The aim was to find the strain along [001] under uniaxial stress for which the band gap of FeS2 (Pnnm) equals 2.735 eV to within 0.006 eV. To this end, PBE0 calculations were run with VASP. All structures had been relaxed previously, using LDA. No runs can be carried out except at -1.6, -0.8, 0, +0.8 and +1.6 %.

At +0.8 %, a value of 2.782 eV was obtained in the first run.

With the value above the target and only one run available, a second point was required. At +1.6 %, 2.825 eV was obtained.

According to a straight line through the last two runs, the target lies at about -0.07 %. The closest setting available, 0 %, gave 2.763 eV.

Drawing a straight line through the last two points yields about -0.72 % for the target. The next run was therefore performed at -0.8 %, giving 2.738 eV.

The target of 2.735 eV is thus met within the tolerance, and the search is ended after four runs.